### Screening crystals of space group I-42d for a target minimum direct gap

Which of 8 crystals of space group I-42d has a minimum direct gap of 1.051 eV, within 0.060 eV? Runs with LDA in ABINIT 10.8.3 test one candidate at a time.

Table: mean nearest-neighbour distance for each candidate, from earlier calculations.

```
candidate  mean nearest-neighbour distance (Å)
MgGeAs2                                   2.46
Ga2SbP                                    2.41
ScInN2                                    2.09
GaInN2                                    1.99
InBN2                                     1.73
MgSnAs2                                   2.59
Ga2AsP                                    2.36
MgSiAs2                                   2.40
```

Guide for the search: in earlier results for crystals of space group I-42d, the minimum direct gap is mostly smaller where the mean nearest-neighbour distance is larger. Start with InBN2. The run gives 2.083 eV. Too high. So the next candidate has a larger mean nearest-neighbour distance. This is ScInN2, at 2.09 Å. Result: 2.468 eV. The result of ScInN2 contradicts the rule of thumb. It lies further from the target. The mean nearest-neighbour distance is not the only factor. The search goes on. Since the result is too high, the next candidate has a larger mean nearest-neighbour distance. MgGeAs2, with 2.46 Å, gives 0.729 eV. A linear estimate places the target near a mean nearest-neighbour distance of 2.39 Å. The next candidate is MgSiAs2 (2.40 Å), the closest of those remaining, with a result of 1.053 eV. The result is within the tolerance. This crystal is the answer. The search took four runs.